## Finding a wanted extinction coefficient at 193 nm among crystals that contain zirconium

Which of 12 crystals that contain zirconium has an extinction coefficient at 193 nm of 1.1, within 0.1? To answer this, the extinction coefficient at 193 nm is computed with PBEsol, using VASP, for one candidate at a time.

The table below lists the band gap of each candidate, taken from earlier calculations.

| candidate | structure | band gap (eV) |
|---|---|---|
| Zr2Zn2CuAg3Se8 | C2 | 0.78 |
| SrCaZr2O6 | P4/mmm | 3.28 |
| ZrN | rock salt | 0.00 |
| Zr2TiNbN2 | Amm2 | 0.00 |
| ZrZnCuAgSe4 | I-4 | 0.83 |
| Zr2TiTaN2 | Amm2 | 0.00 |
| Zr2Zn2Cu3AgSe8 | C2 | 0.72 |
| Zr2HfTiN2 | Amm2 | 0.00 |
| ZrVN2 | P4/mmm | 0.00 |
| ZrZnCu2Se4 | I-42m | 0.78 |
| ZrMo2O8 | C2/m | 2.76 |
| ZrW2O8 | C2/m | 2.94 |

In earlier results for crystals that contain zirconium, those with a larger band gap mostly had a lower extinction coefficient at 193 nm. The search relies on this trend when choosing candidates. Starting with Zr2HfTiN2, the search obtains an extinction coefficient at 193 nm of 2.0. The result lies above the target, so the search turns to ZrW2O8, whose band gap of 2.94 eV is larger. Its calculated value is 1.1. That result is within the tolerance, so this is the crystal that was sought.